Using tblite with GFN1-xTB, runs at several settings were made to find the biaxial strain in its plane at which the band gap of WSe2 (single layer) is 1.90 eV, within 0.02 eV. Only the settings -1, 0, +1 and +2 % were available for the runs.

I started with a run at +2 %, which gives 1.75 eV. A value below the target was obtained in the first run, which used a setting at one end of the range. The search is therefore continued on the one remaining side, with +1 %. The result is 1.89 eV. Since this result lies within the tolerance, the search was complete after two runs.